Using the unnamed code with PBEsol, we go through 13 crystals of space group Pm, one at a time, to find a density of 8.3 g/cm³ within 0.2 g/cm³.

We already have the mean atomic mass for all candidates, as listed below.

| candidate | mean atomic mass (u) |
|---|---|
| AlGa2InBiSbAs2 | 95.2 |
| Al5InAs3P3 | 47.3 |
| Al4Ga3In | 54.0 |
| TaVS5 | 56.0 |
| ZrTi3O8 | 30.2 |
| HfTi2SiO8 | 35.9 |
| Ni3Cu3Sn2 | 75.5 |
| Sc4AlGaIn4N10 | 43.8 |
| LaLu2YO6 | 67.4 |
| Nb3Al5Co4 | 54.1 |
| Fe2Te3Se | 95.6 |
| HfWO5 | 63.2 |
| HfVW2Si4 | 88.7 |

For crystals of space group Pm, earlier results suggest a simple guide: a higher mean atomic mass usually comes with a higher density.

Our first calculation is for HfWO5, and it gives a density of 7.7 g/cm³.

That is too low, so the next candidate should have a higher mean atomic mass: LaLu2YO6, with 67.4 u. It gives 8.2 g/cm³.

That matches the target of 8.3 g/cm³, so this is the crystal we were looking for, found after two runs.